At which biaxial strain in the (001) plane would the mean nearest-neighbour distance of AlGaIn2Sb4 (Fmm2) come to 2.6891 Å, within 0.0009 Å? We answered this with MACE-MPA-0+D3(BJ) runs in MACE. Runs were possible only at -1.5, -0.75, 0, +0.75 and +1.5 %.

At 0 %, the first result was 2.6933 Å.

So far the value had been too high. As stretching a crystal usually moves its atoms apart, the search continued at -0.75 %, where the result was 2.6887 Å. This met the target of 2.6891 Å within the tolerance after two runs in total.